The pressure at which La4N2O3 (P-6m2) reaches the volume per atom I was after

At which pressure does the volume per atom of La4N2O3 (P-6m2) come to 18.14 Å³, within 0.04 Å³? I tried to answer this with PBE calculations in Quantum ESPRESSO 7.5. I could only run the calculations at 0, 1.5, 3 and 4.5 GPa, so the answer has to come from those settings.

I began with 4.5 GPa, which gives 17.68 Å³. So far the value was too low. It is well established that pressure lowers the volume per atom, so the next setting to try was 3 GPa, and it gave 17.91 Å³. A straight line through the last two runs reaches the target at about 1.5 GPa. The nearest setting available is 1.5 GPa, and it gives 18.15 Å³. Since this is within the tolerance, there was no need for another run.